**Which thickness of a hydrogen-capped film with (110) faces brings Si (diamond) to the wanted electron affinity**

The question was at which thickness of a hydrogen-capped film with (110) faces the electron affinity of Si (diamond) reaches 3.538 eV, within 0.040 eV. I answered it with PBE calculations in SIESTA. The setup allows runs at 3.9, 7.7, 11.6 and 15.5 Å, but not at any other setting.

Starting at 11.6 Å, the calculation gave 3.699 eV.
Since the value was too high and a single run gives no direction, I tried 7.7 Å next and got 3.550 eV.
The target is met at 7.7 Å, with 3.550 eV, and the search took two runs.